Which of 12 crystals that contain zinc has a band gap of 0.794 eV, within 0.100 eV? The band gap is calculated with revPBE+D3(BJ) in GPAW 26.7.0, one candidate at a time. The crystal structures were relaxed beforehand with PBEsol.

Known values of the mean atomic mass are given for all candidates in the following table.

```
candidate	mean atomic mass (u)
MgZnO2 (P3m1)	30
ZnSiO3 (Cm)	28
Zn4Cd8Te4Se3S5 (P1)	86
Rb2SrZnF6 (P4/mmm)	44
Zn4TeO7 (F-43m)	42
ZnP4 (P4_12_12)	38
ZnPbSe2 (R-3m)	108
Mg2Zn3O5 (Imm2)	32
MgZnO2 (Pmmn)	30
ZnBi (Pbca)	137
ZnSiO3 (Pnma)	28
ZnHgSnTe3 (Imm2)	128
```

In earlier results for crystals that contain zinc, the mean atomic mass and the band gap mostly change in opposite directions: a higher mean atomic mass is accompanied by a smaller band gap. The choice of candidates follows this trend.

The first crystal calculated is Mg2Zn3O5, with a band gap of 1.506 eV. As the value lies above the target, Rb2SrZnF6 is selected, having a higher mean atomic mass of 44 u. It gives 4.736 eV. The result for Rb2SrZnF6 moved away from the target, contrary to the rule of thumb, so the mean atomic mass is evidently not the only factor. The search is continued. Since the result is too high, a higher mean atomic mass is required. The candidate ZnBi (137 u) gives 0.000 eV. A straight line through the last two results puts the target at a mean atomic mass of about 121 u. Of the remaining candidates, ZnHgSnTe3 comes nearest (128 u) and gives 0.266 eV. By a straight line through the last two points, the target lies near a mean atomic mass of 110 u. ZnPbSe2, with 108 u, comes closest and gives 0.000 eV. With ZnPbSe2, the distance to the target increases, so the mean atomic mass cannot be the only relevant quantity. The search is carried on. As the value lies below the target, Zn4Cd8Te4Se3S5 is selected, having a lower mean atomic mass of 86 u. It gives 0.860 eV. This is the crystal that was sought, and the search ends after six runs.